At which biaxial strain in the (0001) plane does the volume per atom of Ga2InN3 (P3m1) come to 13.018 Å³, within 0.030 Å³? We answer this with calculations using PET-OMAD-S+D3(BJ) in UPET. The setup permits runs at 0, +1, +2 and +3 %. No intermediate or further settings enter the calculation.

We start at 0 % and obtain 12.493 Å³. So far the value is too low. We know that stretching a crystal usually gives it more volume. The next run therefore uses +1 % and returns 12.671 Å³. A linear estimate from the last two runs places the target near +2.9 %. We run at +3 %, the closest setting available, and obtain 13.023 Å³. This lies within the tolerance, and the search ends after three runs.

The following table records each run in the sequence in which it takes place.

| strain (%) | volume per atom (Å³) |
|---|---|
| 0 | 12.493 |
| 1 | 12.671 |
| 3 | 13.023 |